**Biaxial strain in the (0001) plane and the mean nearest-neighbour distance of HfNbN2 (P-6m2)**

The target was a mean nearest-neighbour distance of 2.249 Å, within 0.001 Å, for HfNbN2 (P-6m2), to be reached by choosing the biaxial strain in the (0001) plane. The calculations were done with PBE in Quantum ESPRESSO 7.5. No runs were possible at settings other than 0, +0.5, +1 and +1.5 %.

The search began at 0 %, which gave 2.233 Å. The last value was too low. The next setting, +0.5 %, was taken from the side indicated by the fact that stretching a crystal usually moves its atoms apart, and the run gave 2.238 Å.

A straight line through the last two runs reached the target at about +1.60 %. The nearest available setting was +1.5 %, which gave 2.248 Å. That value was close enough to 2.249 Å, and the search stopped there, having taken three runs.

All runs described above are listed below in the order in which they were carried out.

<table>
<tr><th>strain (%)</th><th>mean nearest-neighbour distance (Å)</th></tr>
<tr><td>0</td><td>2.233</td></tr>
<tr><td>0.5</td><td>2.238</td></tr>
<tr><td>1.5</td><td>2.248</td></tr>
</table>